Crystals that contain gallium: selection by effective electron mass

Which of 12 crystals that contain gallium has an effective electron mass of 0.33 mₑ, within 0.03 mₑ? To answer this, the effective electron mass is calculated for one candidate at a time with PBEsol in CP2K. The geometries come from an earlier relaxation with r2SCAN. Values of the band gap, taken from earlier calculations, are shown for every candidate in the table.

| candidate | structure | band gap (eV) |
|---|---|---|
| Sc5GaN6 | Amm2 | 0.697 |
| LuYGa2O6 | Imm2 | 3.625 |
| LaYGa2O6 | I-42m | 3.483 |
| GaSnBO4 | Pnma | 2.934 |
| AlGaI6O18 | P3 | 3.211 |
| AlGaIn3P5 | R3m | 0.707 |
| GaI3O9 | P6_3 | 3.223 |
| Ga2O3 | Pbcn | 2.294 |
| AlGa2In2P5 | Cm | 1.222 |
| SrGaBO4 | Pnma | 3.612 |
| LaGa2BiO6 | I-42m | 2.303 |
| Al5GaN6 | Amm2 | 2.837 |

For crystals that contain gallium, earlier results indicate that the effective electron mass is mostly larger where the band gap is larger. This trend guides the choice. The search starts with SrGaBO4, whose effective electron mass is found to be 0.42 mₑ. Since the result exceeds the target, the next candidate is GaI3O9, with a smaller band gap of 3.223 eV. Its result is 0.78 mₑ. Contrary to the rule of thumb, GaI3O9 gives a value further from the target, which shows that the band gap is not the only factor. Further candidates are calculated. A smaller band gap is needed after this high result, and AlGa2In2P5, at 1.222 eV, is calculated next, giving 0.10 mₑ. Since the result falls short of the target, the next candidate is Ga2O3, with a larger band gap of 2.294 eV. Its result is 0.20 mₑ. Because the last result is too low, GaSnBO4 is chosen next for its larger band gap, 2.934 eV. It yields 0.68 mₑ. Joining the last two results by a straight line gives a band gap of roughly 2.467 eV for the target. With a band gap of 2.303 eV, LaGa2BiO6 is the closest of those left, and its result is 0.33 mₑ. In total six runs were needed to find the crystal that was looked for.